I search 9 films that contain hafnium for an electron affinity of 2.0 eV, within 0.1 eV. Each candidate gets its own PBE calculation in VASP 6.6.1. Before these calculations, PBEsol serves to relax the crystal structures.

The table below lists the band gap of each candidate from earlier calculations.

```
candidate        crystal structure                     film  band gap (eV)
Hf3Si2O10(001)                   –   8 Å, Si at the surface          3.432
Hf2Ti2SeO7(100)                  –  12 Å, Se at the surface          1.305
Hf2N2O(100)                   C2/m                   17.8 Å          1.967
Hf2Ti2TeO7(100)                  –  12 Å, Te at the surface          0.493
RbHfAgTe3(010)              P2_1/m                    4.2 Å          1.457
HfO2(100)                 P4_2/nmc                    7.1 Å          3.717
HfSO(001)                    P2_13                    8.4 Å          2.184
Hf2Ti2SO7(100)                   –    8 Å, S at the surface          2.855
HfMoO5(100)                 Pmn2_1                    9.6 Å          1.497
```

Among films that contain hafnium, a larger band gap mostly goes with a smaller electron affinity, according to earlier results. That guides which candidate I try.

First comes Hf3Si2O10(001). Its electron affinity is 3.8 eV. Too high, so I move to a larger band gap. HfO2(100) has 3.717 eV and comes out at 2.0 eV. This lies within the tolerance, so the search ends with this crystal after two runs.